# Determination of the share of V replaced by Cr that sets the net spin moment per atom of CsVF4 (P-62m)

The aim is to find the share of V replaced by Cr at which CsVF4 (P-62m) has a net spin moment per atom of 0.440 μB, within 0.008 μB. The net spin moment per atom is calculated with HSE03 in the unnamed code. The structures used here come from a prior relaxation with PBEsol. For this search, runs are limited to 0, 33.3, 66.7 and 100 %.

The first run, at 0 %, gives 0.333 μB.

Because the starting setting lies at the edge of the range and its result is too low, the remaining settings all lie on one side. Of these, 66.7 % is run next and yields 0.444 μB. This meets the target of 0.440 μB within the tolerance, and the search is complete after two runs.